The target is a maximum atomic spin moment of 0.68 μB for Al4CoNiPt2 (I4mm), within 0.01 μB. To find the biaxial strain in the (001) plane that gives it, runs with PBEsol in VASP 6.6.1 were made. At present, runs can be set up at -2, -1, 0, +1 and +2 % only.

With the first setting, 0 %, the value is 0.54 μB. Too low so far. A single run cannot show the direction, so the next run is at -2 %, which gives 0.00 μB. The last step went the wrong way, so the next run is at +1 %, on the other side. It gives 0.64 μB. The last step went the right way but not far enough, so the next run is at +2 %, further on. It gives 0.71 μB. Although 0.68 μB lies between the results for +1 % and +2 %, two neighbouring settings, neither is within the tolerance, and the search stops without a match. The nearer is +2 %, giving 0.71 μB. Linear interpolation between them reaches the target at about +1.6 %.